This section determines the pressure at which the lattice parameter a of Rb2Se (antifluorite) reaches 7.8410 Å, within 0.0200 Å, using r2SCAN calculations in VASP 6.6.1. Runs can be carried out at 0, 1, 2 and 4 GPa, and at no other setting.

Starting at 4 GPa, the calculation returns 7.5946 Å. It is known that pressure usually shortens the lattice parameters. As the result so far is too low, the search moves to 2 GPa, where the value is 7.7798 Å. Following a straight line through the two latest results leads to about 1.3 GPa. The nearest setting, 1 GPa, produces 7.9000 Å. The search ends without a setting that satisfies the tolerance. The results for 1 GPa and 2 GPa, adjacent among the available settings, bracket the target of 7.8410 Å without falling within the tolerance of it. The closest result is 7.9000 Å, obtained with 1 GPa. A straight line between the two results meets the target near 1.5 GPa.

The runs described above are listed below in the order in which they were performed.

```
pressure (GPa)   a (Å)
4               7.5946
2               7.7798
1               7.9000
```